Screening crystals that contain titanium by formation energy

One of 12 crystals that contain titanium is to be found whose formation energy is -0.844 eV/atom, to within 0.100 eV/atom. PBE calculations in VASP 6.6.1 treat one candidate at a time. Each candidate's mean atomic mass, known in advance, is given below.

| candidate | structure | mean atomic mass (u) |
|---|---|---|
| ZrTiSiSnO8 | I-4m2 | 34.49 |
| Ti8V2CuSn6 | P-31m | 74.15 |
| Ti4VAl2B3 | R-3m | 32.88 |
| SrCaTi2O6 | P4/mmm | 31.94 |
| HfTi2MoC4 | P2/m | 52.28 |
| Ba3Ti2SnO9 | P4/mmm | 51.36 |
| BaTi2PbO6 | P4/mmm | 53.63 |
| TiNbCo2Si2 | P2_1/m | 52.47 |
| TiIn3N4 | Pm-3m | 56.04 |
| TiZnSeC | Pmm2 | 51.06 |
| ZrTi2C3 | Immm | 37.17 |
| TiNb3Ru8 | P-4m2 | 94.60 |

Earlier results for crystals that contain titanium show that those with a higher mean atomic mass mostly have a higher formation energy. This guides the choice. First candidate: TiNb3Ru8, with -0.064 eV/atom. The result is above the target. A lower mean atomic mass is needed, so Ti8V2CuSn6 (74.15 u) comes next and gives -0.256 eV/atom. Too high, so next a crystal with a lower mean atomic mass: TiIn3N4, at 56.04 u. It gives 0.023 eV/atom. TiIn3N4 moved the result away from the target, against the rule of thumb. So mean atomic mass is not all that counts. The search continues. To lower the result, the next crystal has a lower mean atomic mass: ZrTi2C3, 37.17 u, giving -0.835 eV/atom. This crystal meets the target -0.844 eV/atom, and the search ends.